Search over biaxial strain in the (001) plane for a set minimum direct gap in Si3SnO8 (Cmmm)

The aim is to find the biaxial strain in the (001) plane at which the minimum direct gap of Si3SnO8 (Cmmm) reaches 3.22 eV, to within 0.02 eV. Calculations with PBE in GPAW 26.7.0 are used for this. The available settings are limited to -1, 0, +1 and +2 %.

First run: 3.10 eV at 0 %. The result falls short of the target. To find the direction, a second run is made at −1 %, which gives 3.21 eV. This is within the tolerance, so the search ends.